The target is a band gap of 3.622 eV for SiGeN2O (P2_1), with a tolerance of 0.020 eV. The setting to be varied is the biaxial strain in the (100) plane. All runs use PBE in GPAW. Calculations are available only at the following settings: -2, -1, 0, +1 and +2 %.

The first run, at 0 %, gives 3.537 eV. So far the value is too low. To learn which way to go, we calculate at -1 % as well. This gives 3.618 eV. That value falls within the tolerance, and the search stops here.